**Target minimum direct gap of BN (R3m): search over the number of layers**

The aim is to find the number of layers at which the minimum direct gap of BN (R3m) reaches 4.23 eV within 0.02 eV. Each run uses LDA (VWN) in FLEUR. Before these calculations, the structures were relaxed with rev-vdW-DF2. Only the settings 1, 2, 3 and 4 layers are available for calculation.

Run 1 is at 2 layers and gives 4.36 eV. This value is too high. One run does not show which way to move, so a second run is made at 3 layers. It gives 4.22 eV. The target is met within the tolerance. The search ends with this run.